**Tuning the lattice parameter c of CdCl2 (R-3m) by pressure**

The goal is a lattice parameter c of 17.485 Å for CdCl2 (R-3m), within 0.060 Å. The setting varied is the pressure. Calculations use PET-MAD-S 1.6+D3(BJ) in UPET. Calculations are restricted to the settings 0, 1.5, 3 and 6 GPa.

A first calculation is made at 1.5 GPa. It returns 16.964 Å. The current value is too low. It is known that pressure usually shortens the lattice parameters. The search therefore moves to 0 GPa, which gives 17.464 Å. The target of 17.485 Å is reached within the tolerance. The search stops after two runs.